**A crystal with a target density of states near the Fermi level from a set of films that contain niobium**

We screen 11 films that contain niobium for a density of states near the Fermi level of 0.7 states/eV per atom, within 0.1 states/eV per atom, calculating one candidate after another with r2SCAN in the unnamed code. From earlier calculations, the candidates have the following mean nearest-neighbour distances.

| candidate | crystal structure | film | mean nearest-neighbour distance (Å) |
|---|---|---|---|
| Nb2W(001) | – | 10 Å, Nb at the surface | 2.740 |
| Ta2Nb4C3(110) | C2/m | 9.2 Å | 2.130 |
| Ta3NbWC5(100) | – | 9 Å, W at the surface | 2.083 |
| NbPS(001) | Immm | 12.0 Å | 2.464 |
| TiNb2N3(010) | Cmcm | 7.6 Å | 2.122 |
| TiNbO4(010) | Cmmm | 3.4 Å | 1.942 |
| NbW8(100) | I4/mmm | 14.3 Å | 2.686 |
| Nb5W2(100) | I4/mmm | 8.0 Å | 2.705 |
| TaNb4Ru5(100) | C2/m | 13.2 Å | 2.597 |
| TaNbC2(010) | R-3m | 9.4 Å | 2.155 |
| YNbN2(11-20) | P6_3/mmc | 6.3 Å | 2.116 |

Among films that contain niobium, a larger mean nearest-neighbour distance has mostly gone with a higher density of states near the Fermi level in earlier results. The search uses this as a guide. First, TiNbO4(010) is calculated: 0.4 states/eV per atom. Too low, so we move to a larger mean nearest-neighbour distance: TaNbC2(010), with 2.155 Å, gives 0.3 states/eV per atom. The result for TaNbC2(010) moved away from the target, against the rule of thumb, so the mean nearest-neighbour distance does not decide alone. The search continues. Since the value falls short of the target, TaNb4Ru5(100) follows, with a larger mean nearest-neighbour distance (2.597 Å) and a result of 0.6 states/eV per atom. This crystal satisfies the target within tolerance and is the one sought.